**Search over strain along [001] under uniaxial stress for a prescribed minimum direct gap in Si3SnO8 (P2/m)**

Target: a minimum direct gap of 2.978 eV (tolerance 0.008 eV) for Si3SnO8 (P2/m), adjusted through the strain along [001] under uniaxial stress. Method: vdW-DF, SIESTA. The calculations used crystal structures that had been relaxed with PBEsol. Within this data set, the setting takes the values -1.5, -0.75, 0, +0.75 and +1.5 % only.

Starting at -1.5 %, the calculation gives 3.102 eV. A value that is too high at the very end of the range leaves only the settings on one side to be tried, and the search accordingly moved to -0.75 %, where the result was 3.056 eV. The last two results, connected by a straight line, meet the target at about +0.52 %. At +0.75 %, the closest available setting, the result is 2.978 eV. This is within the tolerance, and the search ends after three runs.